The target was a bulk modulus of 44.91 GPa, within 5.00 GPa. The candidates were 11 crystals that contain aluminium. I calculated one at a time, with PET-OMAD-S in UPET.

From earlier calculations, the candidates have the following formation energies.

| candidate | formation energy (eV/atom) |
|---|---|
| TiNb2Al9 (C2/m) | -0.41 |
| Al6As2PN3 (Cm) | -0.70 |
| AlIn2As3 (P3m1) | -0.25 |
| AlGaAg2Te4 (I-4) | -0.25 |
| AlInBi2 (R-3m) | 0.11 |
| Al7In (P4/mmm) | 0.07 |
| Al3Cu (C2/m) | -0.04 |
| Al2Ga3InN6 (P3m1) | -0.75 |
| YSc4Al4InN10 (P-1) | -1.44 |
| ScAl2B5P8 (Cm) | -0.21 |
| TiAl3C3 (P6_3/mmc) | -0.29 |

Earlier results help here. For crystals that contain aluminium, those with a higher formation energy mostly show a lower bulk modulus. So the formation energy guides the search.

The first candidate was Al7In. Its bulk modulus came out at 72.63 GPa.

The result was above the target. So I went to a higher formation energy and chose AlInBi2 (0.11 eV/atom). That gave 47.43 GPa.

This one fits, so I stopped here.